Which of 11 crystals of space group P2_1/m that contain selenium has an effective hole mass of 0.12 mₑ, to within 0.03 mₑ? To find out, the effective hole mass is calculated for one candidate at a time with PBE+D3(BJ) in GPAW.

The band gap of every candidate is known from earlier calculations and is listed here.

```
candidate,band gap (eV)
Mo2TeSe2S,0.762
HfSeS,0.534
Mo2SeS3,0.687
W2Se3S,0.824
BiSbSe2I2,1.255
Sb2SeSI2,1.361
Mo2Se3S,0.676
W2TeSe3,0.682
GaIn3Se4,0.402
ScSbTe2Se,0.618
BiSbSe2Br2,1.236
```

Earlier results for crystals of space group P2_1/m that contain selenium show that those with a larger band gap mostly have a larger effective hole mass as well, which helps to guide the choice.

The search opens with HfSeS, and the result is 0.52 mₑ.

The last result is too high. Going to a smaller band gap means GaIn3Se4, with 0.402 eV, and its result is 0.13 mₑ.

This crystal is the one the search set out to find.